# Dependence of the transverse strain of NbMnB4 (Pmmm) on strain along [010] under uniaxial stress

The question is at which strain along [010] under uniaxial stress the transverse strain of NbMnB4 (Pmmm) reaches 0.655 %, within 0.060 %. Calculations with PBEsol in the unnamed code answer it. Calculations are available only at -3, -1.5, +1.5 and +3 %, so the answer must be chosen from these settings.

At −1.5 %, the starting point, the result is 0.303 %.

The value so far is too low. Since a crystal that is stretched in one direction usually shrinks across it, the next run uses −3 %, which gives 0.636 %.

The target of 0.655 % is thereby reached within the tolerance, after two runs in total.